Target: band gap of HfSiO4 (Cmmm) equal to 1.863 eV within 0.005 eV, varying strain along [001] under uniaxial stress. Method PBE, code VASP. There are no runs outside -1.5, -0.75, 0, +0.75 and +1.5 %, so intermediate settings cannot be checked.

I began at 0 % and got 1.834 eV.
That is too low, and one run does not show which direction helps, so I ran -0.75 % as well: 1.805 eV.
A straight line through the last two runs hits the target at about +0.75 %. The nearest available setting is +0.75 %, which gives 1.860 eV.
That is within the tolerance of the target, so the search stops here after three runs.